We calculate the formation energy of 10 crystals that contain scandium one after the other with PBE in CP2K 2026.2, until a value lies within 0.0600 eV/atom of -0.8244 eV/atom.

For each candidate, the mean nearest-neighbour distance is known from earlier calculations:

| candidate | mean nearest-neighbour distance (Å) |
|---|---|
| YScAlN3 (Imm2) | 2.17 |
| ScAl2InO6 (R3) | 1.94 |
| ScTaC2 (R-3m) | 2.24 |
| ScTaSn2O6 (Pmm2) | 2.01 |
| Sc3GaIn2N6 (Cm) | 2.08 |
| ScBiTeO2 (I4mm) | 2.42 |
| Sc2ZnPt (Heusler) | 2.87 |
| YSc2InN4 (P4/mmm) | 2.34 |
| ScZnInO4 (R3m) | 2.06 |
| ScAlN2 (C2/m) | 2.11 |

For crystals that contain scandium, earlier results indicate that the formation energy is mostly higher where the mean nearest-neighbour distance is larger. The choice of candidates follows this trend.

Candidate 1, YScAlN3, yields -1.4779 eV/atom.

Too low. Next is ScBiTeO2, whose mean nearest-neighbour distance is larger at 2.42 Å. Result: -1.7758 eV/atom.

The result for ScBiTeO2 departs from the expected trend, which shows that the mean nearest-neighbour distance is only a rough guide. The search proceeds. To bring the value up, Sc2ZnPt is chosen for its larger mean nearest-neighbour distance of 2.87 Å. It yields -0.8400 eV/atom.

This value matches the target of -0.8244 eV/atom within the tolerance, so the search ends with this crystal.